For MgB2 (P6/mmm), we look for the pressure at which the lattice parameter c comes to 3.366 Å, allowing 0.009 Å either way. We use LDA in VASP 6.6.1 for each calculation. Only the settings 0, 5, 10 and 20 GPa can be used for the runs, so we have to pick from this list.

The calculation at 0 GPa comes first and gives 3.469 Å. Our result is too high, so we need to move the setting. We know that pressure usually shortens the lattice parameters. That points us to 5 GPa, which gives 3.419 Å.

The linear estimate from the last two runs is about 10.3 GPa. The closest setting we can use is 10 GPa, which gives 3.372 Å. This falls within the tolerance, so the search is finished.

The runs described so far are gathered in the table below, from first to last.

| pressure (GPa) | c (Å) |
|---|---|
| 0 | 3.469 |
| 5 | 3.419 |
| 10 | 3.372 |